We seek the pressure at which Zr2HfO6 (Immm) attains a lattice parameter c of 10.7412 Å, within 0.0100 Å, using PET-OMat-S calculations in UPET. Calculations are, however, available only at 0, 4, 8, 12 and 16 GPa, so the answer must be drawn from these settings alone.

The calculation at 0 GPa returns 10.8242 Å.

8 GPa is the setting taken next. The reasoning is straightforward: the value is at present too high, and pressure usually shortens the lattice parameters. At 8 GPa the calculation gives 10.7108 Å.

A straight line through the last two runs reaches the target at about 5.9 GPa. The nearest available setting is 4 GPa, which gives 10.7648 Å.

The search ends without success. Settings 4 GPa and 8 GPa are adjacent and bracket the target of 10.7412 Å, yet both results fall outside the tolerance. Of these, 4 GPa comes closest, giving 10.7648 Å, and a straight line between the two results would meet the target at roughly 5.7 GPa.